The task is to determine at which biaxial strain in the (001) plane the Fermi velocity of Ta (bcc) comes to 6.04 ×10⁵ m/s within 0.01 ×10⁵ m/s. Each run is a PBEsol calculation in the unnamed code. In this exercise the calculations can be carried out only at the settings -1, -0.5, 0, +0.5 and +1 %, so the answer must be chosen from among these values.

At -0.5 %, the starting point, the result is 6.15 ×10⁵ m/s. This is too high, and a single run does not tell us which way to go, so we make a second run at +0.5 %. It gives 6.09 ×10⁵ m/s.

Drawing a straight line through the last two results, we expect the target near +1.33 %. We therefore run at +1 %, the closest setting available, and obtain 6.04 ×10⁵ m/s. That is close enough to 6.04 ×10⁵ m/s to meet the tolerance, and the search is therefore finished.